NiPt (P3m1): setting volume per atom by biaxial strain in the (11-20) plane

Target for NiPt (P3m1): volume per atom of 13.29 Å³, tolerance 0.02 Å³. The setting varied is biaxial strain in the (11-20) plane. Calculations use PET-OMat-S in UPET 0.3.1. The grid of settings is fixed at -1.6, -0.8, 0, +0.8 and +1.6 %, so every run has to use one of these.

First run at 0 % gives 13.50 Å³. Current result: too high. Because stretching a crystal usually gives it more volume, -1.6 % is the setting to try next. The run gives 13.28 Å³. This is within tolerance of the target, so the search ends.